Which of these 10 crystals that contain indium has a band gap of 0.6 eV, to within 0.1 eV? To find out, we calculate the band gap for one candidate at a time, using HSE06 in VASP 6.6.1. The atomic positions and cell shapes come from an earlier relaxation with PBE. We already know the mean atomic mass of every candidate. It is shown in the table below.

```
candidate   structure  mean atomic mass (u)
AlGaInP3         P3m1                  50.7
Sc4InN5          C2/m                  36.5
Ga2In2As3P         C2                  78.1
InN           WC type                  64.4
In3BN4             Pm                  51.4
InCuTe2          P3m1                 108.4
GaIn2SbAs2       P3m1                  95.2
InAlN2         Pmn2_1                  42.5
Al2InBN4           Pm                  29.5
ScIn3O6            R3                  48.5
```

When we choose among the candidates, a pattern from earlier results helps. In crystals that contain indium, those with a higher mean atomic mass mostly have a smaller band gap. We start with AlGaInP3, whose band gap comes out as 1.9 eV. To bring the value down, a crystal with a higher mean atomic mass is needed. Ga2In2As3P, with a mean atomic mass of 78.1 u, gives 0.8 eV. Since the value exceeds the target, the next candidate should have a higher mean atomic mass. The calculation for GaIn2SbAs2, whose mean atomic mass is 95.2 u, gives 0.2 eV. The search has now run its course without finding the crystal it was looking for. Based on the results and the rule we followed, the mean atomic mass of that crystal should lie between 78.1 u and 95.2 u. The remaining candidates all lie outside this range. For reference, the closest result was that of Ga2In2As3P, at 0.8 eV.